**Share of Mg replaced by Zn needed to reach a target volume per atom in Mg (hcp)**

For Mg (hcp), the question is which share of Mg replaced by Zn gives a volume per atom of 21.825 Å³, within 0.300 Å³. Calculations with r2SCAN, run in the unnamed code, are used to answer it. The runs were limited to 0, 12.5, 50, 75 and 100 %, and any answer has to be chosen from among these settings.

The first run, at 12.5 %, gives 21.193 Å³. Too low so far. A second point is needed to see the direction, and the run at 75 % gives 15.541 Å³.

Drawing a straight line through the last two points gives about 6 % for the target. The nearest setting we can use is 0 %. It gives 22.575 Å³. For this case no setting is good enough. The target of 21.825 Å³ lies between the results for 0 % and 12.5 %, neighbours in the list of settings, and both miss it by more than the tolerance. 12.5 % comes closest, at 21.193 Å³, and a straight line through the two results meets the target at about 7 %.